The aim is to find the thickness of a hydrogen-capped film with (110) faces at which SiGe2Sn (I-42d) attains a minimum direct gap of 2.88 eV (tolerance 0.07 eV). Calculations with GLLB-SC in GPAW are used to answer this. The crystal structures had been relaxed beforehand with PBEsol. Only the settings 4.1, 6.2, 8.2 and 10.3 Å are accessible to the calculations.

The search begins at 10.3 Å, which gives 1.53 eV.

An extreme setting was used for the first run, and the resulting value fell short of the target. The remaining settings all lie on one side of it. Of these, 6.2 Å came next and gave 2.13 eV.

The change was in the right direction but insufficient. Continuing to 4.1 Å yields 2.92 eV.

This meets the target within the tolerance. The search concludes after three runs.